We want to find the strain along [110] under uniaxial stress at which Ba2TiSnO6 (Fm-3m) has a density of 6.737 g/cm³, allowing a tolerance of 0.006 g/cm³. The calculations use rigid-ion Morse in LAMMPS 22 Jul 2025. We were able to run the calculations at -3, -2, -1 and 0 %, and at no other settings.

At 0 %, the starting point, the result is 6.658 g/cm³. With the value too low, the choice of the next setting follows from the fact that stretching a crystal usually lowers its density. Accordingly, −1 % is tried next, and it yields 6.690 g/cm³. From a straight line through the latest two values, the target falls at roughly −2.5 %. Running the nearest setting, −2 %, gives 6.722 g/cm³. That moved in the right direction, though not far enough. Continuing to −3 % gives 6.753 g/cm³. No setting among those available is within the tolerance. The results for the neighbouring settings −3 % and −2 % enclose the target of 6.737 g/cm³, and the nearer one is −2 % with 6.722 g/cm³. If the result varies linearly between them, the target corresponds to about −2.5 %.

The complete set of runs, in order of execution, is given in the table that follows.

```
strain (%)	density (g/cm³)
0	6.658
-1	6.690
-2	6.722
-3	6.753
```